The biaxial strain in the (0001) plane at which the density of SiO2 (P3_121) reaches 2.663 g/cm³, within 0.006 g/cm³, is determined from non-SCC DFTB calculations performed with DFTB+ 25.1. Only the settings 0, +0.75, +1.5 and +2.25 % were accessible to the calculations.

At 0 %, a value of 2.705 g/cm³ is obtained.

The value obtained so far was too high. Since stretching a crystal usually lowers its density, the search was moved to +1.5 %, where 2.625 g/cm³ was obtained.

A straight line through the last two runs reaches the target at about +0.79 %. The nearest available setting, +0.75 %, gives 2.664 g/cm³.

The target of 2.663 g/cm³ is thus met within the tolerance, and no further runs were required.